The mean nearest-neighbour distance of Al2O3 (R-3) is calculated at several values of biaxial strain in the (0001) plane with PET-OMat-S+D3(BJ) in UPET, until it reaches 1.8703 Å to within 0.0010 Å. Results can only be obtained for -0.8, 0, +0.8 and +1.6 %.

A first run at 0 % yields 1.8524 Å. At this stage the result is too low. It is known that stretching a crystal usually moves its atoms apart, so the search moved to +1.6 %, which gave 1.8706 Å.

That is close enough to the target of 1.8703 Å, and the search stops after two runs. An interpolation between the runs puts the point of exactly 1.8703 Å at roughly +1.574 %.